## The thickness of a film with (10-10) faces that gives LiIO3 (P6_3) a chosen minimum direct gap

Runs with WC in SIESTA 5.4.2 determine the thickness of a film with (10-10) faces at which LiIO3 (P6_3) has a minimum direct gap of 3.14 eV, within 0.05 eV. The geometries rest on a prior relaxation with PBEsol, a different method from the one used for the values. Runs are possible at 4.7, 9.4, 14 and 18.7 Å only.

At 4.7 Å, the first calculation gives 4.22 eV.

The first result, from a setting at the end of the range, lies above the target. The remaining settings all lie on one side, and the search picks 9.4 Å from them. This run returns 3.54 eV.

The value moved toward the target without reaching it. A run further on, at 14 Å, gives 3.26 eV.

The direction is right, the step too small. The next run, at 18.7 Å, gives 3.14 eV.

This lies within the tolerance, so the search stops here.

The table below lists every run described above, in the order of execution.

| thickness (Å) | minimum direct gap (eV) |
|---|---|
| 4.7 | 4.22 |
| 9.4 | 3.54 |
| 14 | 3.26 |
| 18.7 | 3.14 |